**The minimum direct gap of crystals that contain gallium and the selection of a candidate**

Calculations with PW91 in Quantum ESPRESSO 7.5 were made one candidate at a time to find which of 9 crystals that contain gallium had a minimum direct gap of 0.81 eV, with a tolerance of 0.05 eV. Already known for all candidates was the mean atomic mass, as shown in the following table.

| candidate | structure | mean atomic mass (u) |
|---|---|---|
| Ga2AsP | P-4m2 | 61.34 |
| GaInP2 | P3m1 | 61.62 |
| GaInN2 | P3m1 | 53.14 |
| Sc2GaInN4 | Pmm2 | 41.31 |
| Al4GaP5 | I-4m2 | 33.25 |
| AgGaS2 | I-42d | 60.43 |
| AgGaS2 | R3m | 60.43 |
| GaN | wurtzite | 41.87 |
| GaInN2 | R-3m | 53.14 |

The selection was guided by earlier results for crystals that contain gallium, in which the minimum direct gap was mostly smaller where the mean atomic mass was higher. The search began with AgGaS2 (I-42d), which gave 0.87 eV. This was too high, so a crystal with a higher mean atomic mass was taken next: GaInP2, whose mean atomic mass was 61.62 u. It gave 0.45 eV. Too low a value led to Ga2AsP, whose mean atomic mass of 61.34 u was lower. The calculation gave 0.77 eV. The crystal Ga2AsP met the target with 0.77 eV, after three runs.